# Searching among crystals that contain niobium for a wanted density of states at the Fermi level

My aim was to find a crystal among 9 crystals that contain niobium with a density of states at the Fermi level of 1.224 states/eV per atom, allowing a deviation of 0.040 states/eV per atom. Each candidate was calculated separately with PBEsol in CP2K. The table below lists the mean nearest-neighbour distance of each candidate, taken from earlier calculations.

| candidate | mean nearest-neighbour distance (Å) |
|---|---|
| NbBiSe4 (Cmmm) | 2.62 |
| Ba2ZrNbO6 (P4/mmm) | 2.23 |
| YNb (WC type) | 3.16 |
| HfNbNi2 (P4/mmm) | 2.67 |
| NbSiC2 (R3m) | 1.96 |
| NbPSe4 (Cmmm) | 2.54 |
| NbSiSnC (P3m1) | 2.20 |
| NbAsSe4 (Cmmm) | 2.58 |
| YNb (R-3m) | 3.17 |

Since earlier results for crystals that contain niobium show that a larger mean nearest-neighbour distance mostly means a higher density of states at the Fermi level, I used the mean nearest-neighbour distance to decide where to look next.

I began the search with NbPSe4 and obtained 0.393 states/eV per atom. The value was too low. I therefore picked YNb (WC type), with a larger mean nearest-neighbour distance of 3.16 Å, and got 1.187 states/eV per atom. So this is the crystal I was searching for, and I stopped at this point.